## Locating a crystal with a chosen minimum direct gap among films that contain selenium

Among 12 films that contain selenium, we seek one whose minimum direct gap equals 1.15 eV within 0.07 eV. The minimum direct gap is computed with PBEsol in Quantum ESPRESSO, for a single candidate per run. Earlier calculations already give the mean nearest-neighbour distance for every candidate. These values are collected in the following table.

```
candidate,crystal structure,film,mean nearest-neighbour distance (Å)
Pb3SeS2(110),I4/mmm,11.9 Å,2.7639
CdSe(10-10),wurtzite,11.2 Å,2.5888
PbSe(110),rock salt,17.4 Å,2.8963
Sn4PbSe5(110),I4/mmm,12.0 Å,2.8022
Cd3SeS2(010),Imm2,6.3 Å,2.4922
Pb5SeS4(010),Immm,8.9 Å,2.8753
MgHg2SeS2(11-20),P3m1,4.2 Å,2.3881
ZnHg4Se5(11-20),R3m,6.4 Å,2.5436
Si3SeO5(110),–,"11 Å, Se at the surface",1.6715
Zn3Hg2SeS4(11-20),R3m,7.9 Å,2.3277
Zn4CdSe5(100),I-4m2,4.0 Å,2.3855
SiSnSeO3(010),–,"9 Å, Se at the surface",1.8812
```

Earlier results for films that contain selenium show that those with a larger mean nearest-neighbour distance mostly have a smaller minimum direct gap. This guides the choice of the next candidate.

We begin with Pb5SeS4(010). Result: 0.80 eV. We are below the target and go to a smaller mean nearest-neighbour distance: the calculation for Pb3SeS2(110), with a mean nearest-neighbour distance of 2.7639 Å, yields 1.00 eV. The last two results, on a straight line, point to a mean nearest-neighbour distance of roughly 2.6803 Å. Among those left, CdSe(10-10) is closest (2.5888 Å). Result: 1.11 eV. The search is complete: this is the crystal we were after, found after three runs.